The task was to find the pressure that brought the lattice parameter a of Ti2TaNbCo8 (R3m) to 4.6457 Å, within 0.0020 Å. Each run was a PBEsol calculation done in GPAW. We could only run calculations at 0, 2.5, 5 and 7.5 GPa, so we limited the search to these settings.

We started at 0 GPa and got 4.6745 Å. We were too high at this stage. Since pressure usually shortens the lattice parameters, we moved to 5 GPa, on the side that should correct this. That run gave 4.6448 Å. That was close enough, and the search ended here.